Here 8 crystals that contain niobium are screened for a transverse speed of sound of 2.518 km/s, with a tolerance of 0.070 km/s, by calculating one candidate after the other with SevenNet-0 in SevenNet.

The table below lists the volume per atom for each candidate, taken from earlier calculations.

| candidate | volume per atom (Å³) |
|---|---|
| Li2NbVO6 (Amm2) | 13.800 |
| Ba2NbO4 (I4/mmm) | 16.773 |
| TiNb2CN2 (P-6m2) | 10.969 |
| Hf2TiNbO8 (Pmmm) | 12.114 |
| Y2TaNbO8 (C2) | 12.710 |
| KNaNbSbO6 (F-43m) | 12.954 |
| ZrNbSi4 (C2/m) | 15.957 |
| Sr3Hf2NbO9 (P-3m1) | 14.038 |

For crystals that contain niobium, earlier results show that the transverse speed of sound is mostly lower where the volume per atom is larger, so the search follows that trend.

First up is TiNb2CN2, with a result of 4.297 km/s. The result is too high, so a crystal whose volume per atom is larger comes next. That is ZrNbSi4 (15.957 Å³), which gives 3.112 km/s. Being too high, this calls for a candidate with a volume per atom that is larger. Ba2NbO4, at 16.773 Å³, gives 2.551 km/s. This is the one we were after, which ends the search after three runs.